# Which strain along [100] under uniaxial stress gives Ge3SnO8 (C2/m) the wanted band gap

The question is at which strain along [100] under uniaxial stress the band gap of Ge3SnO8 (C2/m) reaches 1.205 eV, within 0.003 eV. I answered it with LDA calculations in GPAW. These values rest on structures relaxed with r2SCAN. The setup allows runs at -2, -1, 0, +1 and +2 % and at no other settings.

The first setting is 0 %. The result is 1.229 eV. This is above the target, and the direction is not yet known. A second run at -1 % gives 1.268 eV.

A straight line through the last two runs reaches the target at about +0.6 %. The nearest available setting is +1 %, which gives 1.205 eV. That is within the tolerance of the target, so the search ends here.